## A target minimum direct gap among crystals of two elements

A minimum direct gap of 2.9 eV, within 0.3 eV, is sought among 14 crystals of two elements. Candidates are calculated one after another with LDA in PySCF 2.15.1. Before the calculations, all structures were relaxed with rev-vdW-DF2.

The table lists the candidates with their known mean atomic mass.

```
candidate	structure	mean atomic mass (u)
SiC	zinc blende	20
AlN	P6_3/mmc	20
GaN	P-6m2	42
BN	wurtzite	12
WSe2	P6_3/mmc	114
WS2	R3m	83
BN	Fmm2	12
GeI2	CdI2 type	109
HgS	P3_221	116
GaN	P6_3/mmc	42
CdBr2	R-3m	91
GeTe	Pnma	100
BN	zinc blende	12
GeSe	R3m	76
```

Earlier results for crystals of two elements show that those with a higher mean atomic mass mostly have a smaller minimum direct gap. This trend guided the choice of candidates. The first calculation, for WS2, gives 1.9 eV. This lies below the target. A lower mean atomic mass is needed. GaN (P-6m2) has 42 u and gives 1.6 eV. For GaN (P-6m2), the value went the wrong way. So the mean atomic mass alone does not decide the result. The search goes on. To bring the value up I take AlN, whose mean atomic mass of 20 u is lower. It yields 2.7 eV. This crystal is therefore the one sought.